Tuning the maximum atomic spin moment of SrCaVO4 (I4mm) by strain along [001] under uniaxial stress

The question was at which strain along [001] under uniaxial stress the maximum atomic spin moment of SrCaVO4 (I4mm) reaches 0.503 μB, within 0.004 μB. We answered it with PBEsol calculations in Quantum ESPRESSO. Runs were only possible at -2.4, -1.6, -0.8 and 0 %.

A first run was made at -1.6 % and gave 0.543 μB. The value was above the target. Since the direction was not yet known, we tried -2.4 % next and got 0.502 μB. The run at -2.4 % gave 0.502 μB, which met the target of 0.503 μB. The search took two runs.